Biaxial strain in the (0001) plane as a means of setting the band gap of MgSiO3 (R-3)

Calculations with r2SCAN in VASP are used to locate the biaxial strain in the (0001) plane at which the band gap of MgSiO3 (R-3) reaches 7.135 eV to within 0.070 eV. Runs are limited to -3, -1.5, 0, +1.5 and +3 %, and no intermediate settings are available.

The first run, at +1.5 %, gives 6.673 eV. Because this is below the target and one run cannot show the trend, a second run at 0 % is needed. It yields 7.107 eV. The target value is thus reached within the tolerance, and the search ends at this point.